Which biaxial strain in its plane brings the work function of ZrSnTe4 (single layer) to 5.409 eV, give or take 0.010 eV? The answer comes from PBE+rVV10L calculations in VASP 6.6.1. These calculations start from structures that had already been relaxed with PBE. The data set covers 0, +1, +2 and +3 % and no intermediate settings.

The first run, at 0 %, gives 5.275 eV.

Starting from an end of the range produced a value that was too low, so all remaining candidates lie on one side. Next in line is +2 %, with a result of 5.404 eV. Since this lies within the tolerance of the target, no further runs are needed.